Which of 8 crystals of space group I-4m2 has a minimum direct gap of 1.651 eV, within 0.050 eV? The minimum direct gap is calculated with mTASK in VASP, one candidate at a time. Structure relaxation was done separately, with r2SCAN. The mean atomic mass is known for every candidate. It is given below:

```
candidate	mean atomic mass (u)
Al3Ga2As5	59.50
Mg3Hg2Se5	86.90
Mg3Hg2S5	63.44
Mg3Hg2Te5	111.21
Al2BAsP2	33.61
Al2GaAsP2	43.43
Al3Ga2Sb5	82.92
Al2InAsP2	50.94
```

For crystals of space group I-4m2, mean atomic mass and minimum direct gap mostly move in opposite directions in earlier results. A higher mean atomic mass thus points to a smaller minimum direct gap. This rule is limited to crystals of space group I-4m2. Al2GaAsP2 is calculated first and gives 2.779 eV. The result is above the target, so we pick a crystal with a higher mean atomic mass. This is Mg3Hg2Se5, with 86.90 u. It yields 1.653 eV. Mg3Hg2Se5 gives 1.653 eV and meets the target. The search needed two runs.